**Dependence of the band gap of Ga3InO6 (Cm) on biaxial strain in the (001) plane**

The aim is to find the biaxial strain in the (001) plane at which the band gap of Ga3InO6 (Cm) reaches 3.15 eV, within 0.01 eV. This is determined by calculations with HSE06@PBE in GPAW. These calculations used structures relaxed in advance with PBE. Results may be obtained at 0, +0.5, +1 and +1.5 %, but not at intermediate or other settings.

A first calculation at +0.5 % gives a value of 3.23 eV. This value is too high, and a single run does not show which way to go. A second run is therefore made at 0 %, giving 3.29 eV. A straight line through the last two runs reaches the target at about +1.17 %. The nearest available setting, +1 %, gives 3.15 eV. This result lies within the tolerance, and the search ended.